We next determine the strain along [010] under uniaxial stress that gives ZnHgS2 (Cm) a uniaxial stress of 1.90 GPa, within 0.20 GPa, through a series of r2SCAN calculations in VASP 6.6.1. Runs are available at -3, -1.5, +1.5 and +3 % and at no other settings.

At +1.5 %, the starting point, the result is 0.91 GPa. The value so far is too low. Since more stretching needs more tensile stress, the next run moved to +3 %, which gave 1.76 GPa. This meets the target of 1.90 GPa within the tolerance, which concludes the search.